Which of 11 crystals that contain gallium has an effective hole mass of 0.57 mₑ, within 0.03 mₑ? The effective hole mass is calculated for one candidate at a time with PBE+D3(BJ) in CP2K. Prior to these calculations, all structures were relaxed using PBE.

The table below lists the minimum direct gap of each candidate, taken from previous calculations.

```
candidate   structure  minimum direct gap (eV)
LuGa3O6            Cm                     2.07
AlGa6InP8          Pm                     1.28
Rb3GaP2          C2/c                     1.18
Al2GaInS6          R3                     1.33
GaIn4P5           R3m                     0.35
Al5GaP6            Cm                     2.03
AlGa5N6            Cm                     2.05
AlGaCu2Te4        I-4                     0.40
GaAl3N4            Pm                     3.44
GaIn2BiSe6         R3                     0.90
Al4Ga3As7         R3m                     0.75
```

Earlier results for crystals that contain gallium show that those with a larger minimum direct gap mostly also have a larger effective hole mass. This relation guides the choice of the next candidate.

Al2GaInS6 is calculated first. Its effective hole mass is 0.68 mₑ. Being too high, the last result points to a smaller minimum direct gap. Rb3GaP2, with 1.18 eV, is calculated next and gives 1.82 mₑ. Against expectation, Rb3GaP2 gives a value further from the target. Minimum direct gap evidently does not decide the outcome alone, and the search proceeds. Being too high, the last result points to a smaller minimum direct gap. AlGaCu2Te4, with 0.40 eV, is calculated next and gives 0.13 mₑ. The straight line through the two most recent results reaches the target near a minimum direct gap of 0.60 eV. Al4Ga3As7, with 0.75 eV, is the closest candidate left. Its result is 0.14 mₑ. The value lies below the target. Moving to a larger minimum direct gap, the next choice is GaIn2BiSe6 (minimum direct gap: 0.90 eV), with the result 0.56 mₑ. This is the crystal that was sought, and the search ends here.